Crystals of space group P2/m that contain oxygen screened for a prescribed band gap

This section describes a search among 10 crystals of space group P2/m that contain oxygen for a band gap of 4.89 eV, with a tolerance of 0.10 eV. Calculations are performed with mBJ in VASP, one candidate at a time. Prior to these calculations, all structures were relaxed with r2SCAN.

The mean atomic mass of each candidate is already known and is listed in the following table.

```
candidate,mean atomic mass (u)
Mg7ZnO8,23
Cd4SiSnO8,52
Ca5CdO6,34
HfCd4SiO8,56
Cd4SiGeO8,48
Mg2ZnCd3O6,46
Ca4SnPbO8,44
Ca5ZnO6,30
MgZn4CdO6,41
ZrHf3O8,63
```

Candidates are selected using a trend found in earlier results for crystals of space group P2/m that contain oxygen: those with a higher mean atomic mass mostly have a smaller band gap.

The first candidate is Cd4SiSnO8, for which a band gap of 2.52 eV is obtained.

This result is below the target, so a crystal with a lower mean atomic mass is taken next: Ca5ZnO6, whose mean atomic mass is 30 u. It gives 5.40 eV.

Drawing a straight line through the last two points, the target should sit near a mean atomic mass of 34 u. Ca5CdO6 is nearest among those left, with 34 u, and comes out at 4.94 eV.

This is within the tolerance around the target of 4.89 eV, so this crystal is the one sought. The search is ended after three runs.